A target density of 5.199 g/cm³ for Si3SnO8 (Cmmm), within 0.007 g/cm³, is approached by varying the strain along [100] under uniaxial stress, with each run computed using PBEsol in VASP 6.6.1. Calculations were restricted to -1.2, 0, +1.2 and +2.4 %.

The search is started at 0 %, where 5.156 g/cm³ is obtained.

The current value was too low. Given that stretching a crystal usually lowers its density, a run at -1.2 % was carried out, and 5.199 g/cm³ was found. The tolerance is therefore satisfied, and the search was completed after two runs.